Target: a lattice parameter c of 7.979 Å for BiBrO (P4/nmm), with a tolerance of 0.040 Å. We vary the share of Br replaced by Cl and calculate each case with PBE+D3(BJ) in ABINIT. Any run has to use one of 0, 25, 50, 75 and 100 %. Settings in between are not available.

Starting from 100 %, we obtain 7.338 Å. The first run used a setting at the end of the range. Its result was too low. Only settings on one side remain. The next run uses 50 %. It gives 7.776 Å. Drawing a line through the last two points puts the target near 27 %. We take 25 %, the closest option, and get 7.954 Å. The result matches 7.979 Å within the tolerance, which ends the search after three runs.